This section describes a search for the strain along [0001] under uniaxial stress at which the calculated mean nearest-neighbour distance of GaN (wurtzite) equals 1.935 Å within 0.001 Å. All runs used Stillinger-Weber as implemented in LAMMPS 22 Jul 2025. Runs are available at -2, -1, 0, +1 and +2 % and at no other settings.

The initial setting of 0 % results in 1.954 Å. The value obtained so far is too high. Since stretching a crystal usually moves its atoms apart, the next run was made at -1 %, which gives 1.944 Å. A straight line through the last two runs reaches the target at about -1.9 %. The nearest available setting is -2 %, which gives 1.935 Å. With the target of 1.935 Å now matched within the tolerance, the search ends after three runs.